The question: at which strain along [001] under uniaxial stress does the mean nearest-neighbour distance of MgCdTe2 (P4/mmm) reach 2.9492 Å, within 0.0020 Å? Calculations with PET-OMAD-S in UPET answer it. Runs are available only at -1.5, -1, -0.5 and 0 %.

The search starts at 0 %, which gives 2.9768 Å. So far the value is too high. We know that stretching a crystal usually moves its atoms apart. The search therefore moves to -0.5 %. The result is 2.9627 Å.

A straight line through the last two runs reaches the target at about -0.98 %. The nearest available setting is -1 %. It gives 2.9479 Å. The target was 2.9492 Å. This result lies within the tolerance, so we stop after three runs.